Search among films that contain aluminium for a given ionisation energy

The task is to find, among 12 films that contain aluminium, one with an ionisation energy of 5.54 eV within 0.03 eV. Candidates are calculated one by one with RPBE in GPAW. The crystal structures were relaxed with PBE beforehand. Each candidate's band gap, as found in earlier calculations, appears in the table below.

| candidate | crystal structure | film | band gap (eV) |
|---|---|---|---|
| Al2PN(11-20) | R3m | 6.9 Å | 1.430 |
| AlCuTe2(110) | I-42d | 10.8 Å | 0.988 |
| GaAlSb2(11-20) | P3m1 | 11.0 Å | 0.991 |
| GaAlN2(11-20) | P3m1 | 9.5 Å | 2.295 |
| Al3AsP2(100) | Pmn2_1 | 9.9 Å | 1.007 |
| AlAs(110) | zinc blende | 22.3 Å | 1.045 |
| Al2Ga2AsP3(010) | Cm | 7.8 Å | 1.776 |
| InAlN2(11-20) | – | 7 Å, Al at the surface | 1.102 |
| Al5GaAs4P2(010) | Cm | 18.0 Å | 1.051 |
| AlGaB2N4(11-20) | P3m1 | 7.2 Å | 2.113 |
| Al3Sb2P(100) | I-4m2 | 10.6 Å | 0.452 |
| AlIn2AsP2(11-20) | P3m1 | 6.2 Å | 0.725 |

For films that contain aluminium, earlier results link a larger band gap to a higher ionisation energy in most cases. The choice of the next candidate follows this trend.

First comes Al2PN(11-20). Its ionisation energy is 5.22 eV.

To raise the result, a crystal with a larger band gap is taken: Al2Ga2AsP3(010) (1.776 eV). Its result is 5.55 eV.

The result lies within the tolerance, so this crystal is the one sought. The search took two runs.